Finding the biaxial strain in the (001) plane at which GaInAsP (Pmm2) reaches a set in-plane stress

The task is to find the biaxial strain in the (001) plane at which GaInAsP (Pmm2) has an in-plane stress of −0.402 GPa, within 0.090 GPa. The runs use TPSS in VASP 6.6.1. Only the following settings are available: -1, -0.5, +0.5 and +1 %.

A first calculation at +0.5 % yields 0.461 GPa. Here the value is too high. It is known that more stretching needs more tensile stress, so −0.5 % is chosen next. The run gives −0.434 GPa.

Here the result meets the target of −0.402 GPa within the tolerance, and the search is finished. Exactly −0.402 GPa would lie near −0.464 %, interpolated between the runs.